This brief looks among 12 crystals that contain vanadium for one with a density of states near the Fermi level of 0.656 states/eV per atom, with a tolerance of 0.030 states/eV per atom. Runs use PBEsol in ABINIT 10.8.3, one candidate at a time. I used structures that had already been relaxed with PBE.

The mean atomic mass is already known for each candidate, as listed below.

```
candidate  structure  mean atomic mass (u)
TiVMnCo         P4mm                  53.2
TiVC2           R-3m                  30.7
VB              Cmcm                  30.9
VCoNiSi6        I4mm                  37.5
HfVN2           Pmmn                  64.4
TiVSi4          F222                  35.2
Hf2VMoSi4       Pmmm                  77.0
Hf2TaVC2          Cm                 102.1
TaNb2VC2          Cm                  73.6
V3Pt           Pm-3n                  87.0
VWC2           P-6m2                  64.7
Ti3VSi3Ge         Pm                  43.9
```

Guide for the choice: in earlier results for crystals that contain vanadium, crystals with a higher mean atomic mass have mostly had a higher density of states near the Fermi level.

1. I start with TiVSi4, which gives 0.337 states/eV per atom.
2. The result is below the target. Next is HfVN2, whose mean atomic mass is higher at 64.4 u. It gives 0.483 states/eV per atom.
3. A linear estimate places the target at about 99.0 u in mean atomic mass. Among the remaining crystals, Hf2TaVC2 (102.1 u) is nearest. Its result is 0.661 states/eV per atom.

It matches the target of 0.656 states/eV per atom, and I stop after three runs.